**Tuning the lattice parameter a of CoSbS (P2_13) by share of Sb replaced by As**

For CoSbS (P2_13), the share of Sb replaced by As is adjusted until the lattice parameter a comes to 5.63 Å, within 0.01 Å. The lattice parameter a is calculated with PBEsol in VASP. Runs are available only at 0, 25, 50, 75 and 100 %.

At 100 %, the first run gives 5.50 Å. The starting setting was the most extreme one available. Its value fell short of the target. Settings on the far side do not exist, so the search moved the other way. With 75 %, the value is 5.57 Å. From a straight line through the last two runs, the target lies at about 54 %. At 50 %, the nearest setting, the result is 5.63 Å. This value lies close enough to the target of 5.63 Å. The search is complete.